Search over share of Na replaced by W for a chosen lattice parameter a of Na (Pm-3n)

This section looks for the share of Na replaced by W that gives Na (Pm-3n) a lattice parameter a of 6.68 Å, within 0.08 Å. All runs use PBE in VASP. Calculations are available only at 0, 12.5, 87.5 and 100 %.

A first calculation at 100 % yields 5.08 Å. The first run used an extreme setting. Its value was too low. Only settings on one side remain. The next run uses 12.5 %. It gives 6.15 Å. Further in the same direction lies 0 %. The run there gives 6.65 Å. The result matches the target of 6.68 Å within the tolerance. No further run is needed.